**Searching among crystals that contain tungsten for a chosen density of states near the Fermi level**

Among 12 crystals that contain tungsten, is there one whose density of states near the Fermi level comes to 0.257 states/eV per atom, within 0.010 states/eV per atom? The density of states near the Fermi level of each candidate is worked out in turn, using LDA in GPAW 26.7.0. Each structure had first been relaxed with rVV10, a separate method from that used for the calculations themselves. The mean atomic mass of each candidate is already known, and is listed below.

| candidate | mean atomic mass (u) |
|---|---|
| NbWTe4 (P-6m2) | 131.19 |
| NbWTe4 (Cm) | 131.19 |
| NbWSe4 (P-6m2) | 98.77 |
| ZrWTe2S2 (P-6m2) | 99.06 |
| WSnSe4 (P3m1) | 103.07 |
| WSnSe2S2 (P3m1) | 87.44 |
| TaWTeSe3 (P3m1) | 121.55 |
| HfWTe3S (P3m1) | 129.53 |
| WMoS6 (Amm2) | 59.02 |
| WTe2 (CdI2 type) | 146.35 |
| WSnTe4 (P3m1) | 135.49 |
| NbWTeSe3 (P3m1) | 106.88 |

Among crystals that contain tungsten, a higher mean atomic mass has usually gone hand in hand with a higher density of states near the Fermi level. That pattern steers the search. We start with WSnSe4, which gives 0.314 states/eV per atom. Too high, so we turn to a lower mean atomic mass, choosing WSnSe2S2 (87.44 u), which gives 0.263 states/eV per atom. That settles it: this is the crystal that meets the target of 0.257 states/eV per atom.